Calculations with PBEsol in VASP 6.6.1 are used to determine the strain along [010] under uniaxial stress at which the mean nearest-neighbour distance of Mg3Zn2S5 (Immm) equals 2.48 Å, within a tolerance of 0.01 Å. Each run must use one of the following settings: -3, -2, -1 and 0 %.

A first calculation is made at 0 %. The result is 2.53 Å. The value obtained so far is too high. Since stretching a crystal usually moves its atoms apart, the next run uses -2 %, which gives 2.51 Å. Since the previous step did not go far enough, the search continues at -3 %, with the result 2.48 Å. With this value the target of 2.48 Å is met within the tolerance, and the search is finished.